At which biaxial strain in the (001) plane does the strain normal to the plane of SiGeO4 (Cmmm) come to 1.2 %, within 0.1 %? Calculations with rigid-ion Morse in LAMMPS 22 Jul 2025 are used to answer this. Calculations are available only at the following settings: -1.5, -0.75, +0.75 and +1.5 %.

Starting at +1.5 %, the calculation returns -1.0 %.

It is known that a crystal that is stretched in a plane usually gets thinner across it. As the value was too low, the search moved to +0.75 %, and the result was -0.5 %.

A straight line through the last two runs reaches the target at about -1.80 %. The nearest available setting is -1.5 %, which gives 1.2 %.

This is within the tolerance, and the search was stopped after three runs.